Target: a formation energy of 0.366 eV/atom, within 0.070 eV/atom, among 13 crystals that contain molybdenum. Candidates are calculated one at a time with vdW-DF-C09 in SIESTA. The table lists the mean atomic mass of each candidate, known beforehand.

<table>
<tr><th>candidate</th><th>structure</th><th>mean atomic mass (u)</th></tr>
<tr><td>MoTe2</td><td>P6_3/mmc</td><td>117.0</td></tr>
<tr><td>WMoSe4</td><td>P3m1</td><td>99.3</td></tr>
<tr><td>HgMo4Pb</td><td>C2/m</td><td>131.9</td></tr>
<tr><td>HfCdMoO6</td><td>P312</td><td>53.6</td></tr>
<tr><td>In2MoO6</td><td>P-31m</td><td>46.8</td></tr>
<tr><td>NbMoS4</td><td>C2/m</td><td>52.8</td></tr>
<tr><td>NbMo3S8</td><td>Pmm2</td><td>53.1</td></tr>
<tr><td>HfMoSi</td><td>Ima2</td><td>100.8</td></tr>
<tr><td>AlMoN2</td><td>P-3m1</td><td>37.7</td></tr>
<tr><td>Nb7MoN8</td><td>Pmmm</td><td>53.6</td></tr>
<tr><td>FeMoBiP</td><td>Pm</td><td>97.9</td></tr>
<tr><td>Nb3AlRhMo3</td><td>Pmm2</td><td>87.1</td></tr>
<tr><td>VMoC</td><td>P3m1</td><td>53.0</td></tr>
</table>

Earlier results for crystals that contain molybdenum show that those with a higher mean atomic mass mostly have a higher formation energy. This guides the choice of candidates. The search begins with Nb3AlRhMo3, which gives -0.157 eV/atom. The value is too low. HfMoSi, with a higher mean atomic mass of 100.8 u, comes next and gives -0.557 eV/atom. HfMoSi moves the value away from the target. The rule of thumb fails here, and mean atomic mass is not the only factor. The search continues. We are below the target, and a crystal with a higher mean atomic mass comes next: HgMo4Pb, at 131.9 u. Its result is 0.365 eV/atom. This crystal satisfies the search for 0.366 eV/atom. Total: three runs.